The question is which of 11 films that contain titanium has a density of states near the Fermi level of 0.595 states/eV per atom, within 0.040 states/eV per atom. Candidates were calculated one after another with PBE using VASP 6.6.1.

The following table gives the mean nearest-neighbour distance of the candidates, taken from earlier calculations.

\begin{tabular}{lrrr}
\hline
candidate & crystal structure & film & mean nearest-neighbour distance (Å) \\
\hline
Ti3Co2Mo(110) & Fmm2 & 8.6 Å & 2.429 \\
ZrTiN2(110) & P4/mmm & 11.1 Å & 2.166 \\
Ti2Cd(110) & I4/mmm & 10.1 Å & 2.813 \\
ZrTiSi4(010) & Amm2 & 7.2 Å & 2.501 \\
TiVSi4(010) & Amm2 & 7.0 Å & 2.454 \\
TiNb2Mo(010) & – & 9 Å, Ti at the surface & 2.758 \\
Ti5Cu3Ag2(100) & – & 8 Å, Ag at the surface & 2.650 \\
TiCo2MoSi2(100) & Pmn2\_1 & 5.4 Å & 2.325 \\
TiNbSi4(010) & Amm2 & 7.1 Å & 2.477 \\
TiNbN2(11-20) & P3m1 & 6.4 Å & 1.939 \\
TiRuSi(001) & Pnma & 7.2 Å & 2.431 \\
\hline
\end{tabular}

In the search, use was made of the tendency, seen in earlier results for films that contain titanium, of a larger mean nearest-neighbour distance to go mostly with a higher density of states near the Fermi level. The calculation for Ti5Cu3Ag2(100), taken first, gave 1.095 states/eV per atom. This result is too high, so a candidate with a smaller mean nearest-neighbour distance was taken next: TiCo2MoSi2(100), with a mean nearest-neighbour distance of 2.325 Å. It gave 1.163 states/eV per atom. Contrary to expectation, the result for TiCo2MoSi2(100) lies further from the target, so the mean nearest-neighbour distance alone is not decisive. Further candidates were then calculated. A crystal with a smaller mean nearest-neighbour distance was needed after this high value, and TiNbN2(11-20), at 1.939 Å, was calculated, giving 0.593 states/eV per atom. The search was accordingly concluded, this crystal being the one that was looked for.